**Search over strain along [0001] under uniaxial stress for a prescribed density in AlCuO2 (R-3m)**

Calculations with HSE06 in VASP 6.6.1 were used to find the strain along [0001] under uniaxial stress that brings the density of AlCuO2 (R-3m) to 5.082 g/cm³ within 0.006 g/cm³. Within this data set, the setting takes the values -2, -1, 0, +1 and +2 % only.

The first run, at 0 %, gives 5.111 g/cm³. The value obtained so far is too high, and stretching a crystal usually lowers its density. The search therefore moved to +1 %, where the result is 5.082 g/cm³. The deviation from the target of 5.082 g/cm³ is within the tolerance, and the search ends after two runs.